### Finding the strain along [0001] under uniaxial stress that gives Cd6TeSe3S2 (P31m) a wanted band gap

Here we search for the strain along [0001] under uniaxial stress that gives Cd6TeSe3S2 (P31m) a band gap of 1.602 eV, within 0.006 eV, using HSE06@PBE in GPAW. All structures had first been relaxed with a separate method, PBEsol. The choice is limited to -1.2, 0, +1.2 and +2.4 %, the only settings at which runs can be made.

The search begins at 0 %, which gives 1.655 eV. The result lies above the target. A second run at +2.4 % shows which way to go: it gives 1.552 eV. Draw a straight line through the last two results: it hits the target near +1.2 %. The nearest setting we can use is +1.2 %, and it gives 1.606 eV. That is close enough to 1.602 eV, so we stop.